The question here is which of 8 crystals that contain fluorine has a refractive index at 193 nm of 1.39, within 0.02, where the refractive index at 193 nm is calculated with r2SCAN in VASP one candidate at a time.

For each candidate, the minimum direct gap is known from earlier work, and the table below summarises it.

```
candidate,minimum direct gap (eV)
KCdF3 (cubic perovskite),5.6
CaHF (P4/nmm),3.1
Sc2In2N3F3 (C2),2.4
RbCdF3 (cubic perovskite),5.5
TlSbF8 (Amm2),2.2
CaF2 (fluorite),8.2
Sc2In2As3F3 (C2),0.6
Sc2In2P3F3 (C2),0.9
```

Among crystals that contain fluorine, a larger minimum direct gap has mostly gone together with a higher refractive index at 193 nm in earlier results. We use this to choose the next candidate.

A first calculation for CaHF gives a refractive index at 193 nm of 1.85. Because the result is too high, we choose Sc2In2As3F3 next, whose minimum direct gap of 0.6 eV is smaller. Its value is 1.35. Fitting a straight line through the two most recent results gives a minimum direct gap of about 0.8 eV, and the nearest remaining candidate, Sc2In2P3F3 at 0.9 eV, yields 1.39. With this result the search is complete, as this crystal is the one we set out to find.